**Determination of the biaxial strain in the (001) plane required for a target mean nearest-neighbour distance in NbReSi2Ge2 (Cm)**

Calculations at the MACE-MPA-0 level with MACE 0.3.16 were used to find the biaxial strain in the (001) plane for which the mean nearest-neighbour distance of NbReSi2Ge2 (Cm) equals 2.6495 Å to within 0.0010 Å. No runs are possible at settings other than -1, -0.5, 0, +0.5 and +1 %.

A value of 2.6396 Å resulted from the initial run at 0 %.

The value obtained so far was too low. Since stretching a crystal usually moves its atoms apart, the search moved to +0.5 %, which gave 2.6447 Å.

A straight line through the last two runs reaches the target at about +0.97 %. The nearest available setting, +1 %, gave 2.6492 Å.

With this value, the target is reproduced within the tolerance, and the search was terminated.